## Finding the number of layers at which SnSe (Pnma) reaches a set electron affinity

This search looks for the number of layers at which the electron affinity of SnSe (Pnma) equals 3.80 eV within 0.02 eV. Each run is an optB88-vdW calculation in VASP. The geometries come from a prior relaxation carried out with rev-vdW-DF2. The workflow only runs at a fixed set of settings, so I can choose among 1, 2, 3 and 4 layers and no other values.

The run at 1 layer comes first and gives 3.52 eV. Because the first run, at the end of the range, gave a value that was too low, I could only move in one direction. I chose 2 layers and obtained 3.74 eV. The change helped but not enough. Going on to 3 layers, I get 3.81 eV. That is within the tolerance, so the search stops here.

I collect all of the runs in the following table, in the order in which they were made.

| layers | electron affinity (eV) |
|---|---|
| 1 | 3.52 |
| 2 | 3.74 |
| 3 | 3.81 |